Tuning the bulk modulus of Zn5HgSe2S4 (Cm) by share of Zn replaced by Mg

To find the share of Zn replaced by Mg giving Zn5HgSe2S4 (Cm) a bulk modulus of 54.0 GPa (tolerance 0.4 GPa), a series of PET-OMAD-S calculations was run in UPET 0.3.1. Permitted settings for the runs: 20, 60, 80 and 100 %.

A first calculation at 100 % yields 52.9 GPa. Because the first run was made at an end setting and gave a value below the target, the search can continue on one side only. The next run uses 80 % and gives 55.0 GPa. The search ends without a match. Between the adjacent settings 80 % and 100 % the result crosses the target of 54.0 GPa, yet both results lie outside the tolerance. Best result: 55.0 GPa, at 80 %. Estimated setting for 54.0 GPa by linear interpolation: about 90 %.